The strain along [001] under uniaxial stress is varied for Al2In4SbP5 (Pm). The aim is a band gap of 0.34 eV, with a tolerance of 0.01 eV. VASP computes each run with PBEsol. The available settings are -4.5, -3, -1.5 and 0 %. No others can be used.

At -4.5 %, the first run yields 0.43 eV. An extreme setting was tried first. The value there is too high. Only one direction is left open. Setting -3 % is run next. It yields 0.40 eV. Draw a straight line through the last two points. It meets the target near 0.0 %. At 0 %, the closest setting, we get 0.27 eV. From the last two runs, a straight line gives about -1.6 %. We take -1.5 %, the nearest setting. It returns 0.35 eV. That lies within the tolerance. The search took four runs.